Goal: the share of Cu replaced by Ag at which Co3Cu3Sn2 (Pmm2) has a lattice parameter a of 4.503 Å, within 0.020 Å. Calculations with PET-OMat-S in UPET. Runs are possible only at 0, 33.3, 66.7 and 100 %.

The first setting, 100 %, gives 4.623 Å. Too high at the first run, which used the outermost setting. The next run therefore uses 66.7 % and gives 4.493 Å. This lies within tolerance. No further runs are needed.